My aim was a crystal with an electron affinity of 5.98 eV, within 0.04 eV, chosen from 9 sheets that contain selenium. I calculated each candidate's electron affinity in turn with LDA in GPAW 26.7.0. The atomic positions and cells had been relaxed with PBE before I ran these calculations.

The table below lists the band gap for every candidate, taken from earlier calculations.

```json
[
  {"candidate": "BiSb3Se6", "band gap (eV)": 0.49},
  {"candidate": "Sc2Sb2Te3SeS2", "band gap (eV)": 0.70},
  {"candidate": "SiGeSn2Se2S6", "band gap (eV)": 0.45},
  {"candidate": "Bi2As4Te3Se6", "band gap (eV)": 0.62},
  {"candidate": "Hf3Se2S4", "band gap (eV)": 0.80},
  {"candidate": "Sc2BiSbTe4Se2", "band gap (eV)": 0.63},
  {"candidate": "SiGeSn2Se4S4", "band gap (eV)": 0.36},
  {"candidate": "WMoSe4", "band gap (eV)": 1.45},
  {"candidate": "Bi5SbSe9", "band gap (eV)": 0.64}
]
```

Earlier results for sheets that contain selenium show that those with a larger band gap mostly have a smaller electron affinity, and I used this to guide my choice.

The first candidate is BiSb3Se6, and its electron affinity comes out as 5.36 eV. Falling short of the target, I turned to a crystal with a smaller band gap, SiGeSn2Se4S4 at 0.36 eV. It gives 5.97 eV. So this is the crystal the search was meant to find.